**Finding the biaxial strain in the (10-10) plane that gives YZnPO (R-3m) a chosen in-plane stress**

Which biaxial strain in the (10-10) plane yields an in-plane stress of −3.6 GPa (within 0.3 GPa) for YZnPO (R-3m)? We answer with PBEsol calculations in SIESTA 5.4.2. Only -1.6, -0.8, +0.8 and +1.6 % are available as settings for the runs.

A first run at +0.8 % returns 1.6 GPa. The current result is too high. We use the fact that more stretching needs more tensile stress and choose −1.6 % as the next setting. This run gives −3.5 GPa. With this run the target −3.6 GPa is met within the tolerance. The search is complete after two runs.